We searched for the strain along [001] under uniaxial stress that gave Sr2HfRuO6 (I4/m) a mean nearest-neighbour distance of 2.109 Å, within 0.001 Å. The calculations used PBEsol in VASP 6.6.1. The answer had to come from runs at -1.5, -0.75, 0, +0.75 and +1.5 %. Those were the only settings allowed.

A first run at +1.5 % came out at 2.115 Å.
The current value was too high. The next step followed from the fact that stretching a crystal usually moves its atoms apart. We chose +0.75 %. It gave 2.112 Å.
A linear estimate put the target at about 0.00 %. The next run used 0 %, the nearest setting. Result: 2.110 Å.
The target was 2.109 Å, and this result fell within the tolerance. The search ended.